# Adjusting the biaxial strain in the (0001) plane to obtain a chosen volume per atom for CdCO3 (R-3c)

This study searches for the biaxial strain in the (0001) plane that brings the volume per atom of CdCO3 (R-3c) to 12.127 Å³, to within 0.008 Å³, using CHGNet 0.3.0 calculations in the chgnet package. Runs can be performed at 0, +1.5, +3 and +4.5 %, and at no settings in between.

We start at 0 %, where the calculation yields 12.095 Å³. At this point the result is too low. It is known that stretching a crystal usually gives it more volume. This points the search toward +3 %, where the value is 12.164 Å³. A straight line through the last two runs reaches the target at about +1.4 %. The nearest available setting is +1.5 %, which gives 12.128 Å³. This meets the target of 12.127 Å³ within the tolerance, so the search stops after three runs.

The runs discussed above are summarized below, listed in the sequence in which they were made.

```
strain (%)  volume per atom (Å³)
0                         12.095
3                         12.164
1.5                       12.128
```